**Search over strain along [0001] under uniaxial stress for a target mean nearest-neighbour distance of NbMoN2 (P-3m1)**

The mean nearest-neighbour distance of NbMoN2 (P-3m1) was to be brought to 2.1571 Å, within 0.0010 Å, by choice of the strain along [0001] under uniaxial stress. The runs used LDA in SIESTA. The set of settings was fixed in advance at -3, -2, -1 and 0 %, so runs could be made at these values only.

The first run, at -1 %, gave 2.1656 Å.

Because stretching a crystal usually moves its atoms apart and the value so far was too high, the setting -2 % was tried next. It gave 2.1604 Å.

From the last two runs, a linear estimate pointed to about -2.6 %. At -3 %, the nearest setting available, the result was 2.1550 Å.

The search stopped here with no setting inside the tolerance. The target, 2.1571 Å, lay between the results of the adjacent settings -3 % and -2 %, and neither was within the tolerance. Of the two, -3 % was closer, with 2.1550 Å. A straight line between the results met the target at about -2.6 %.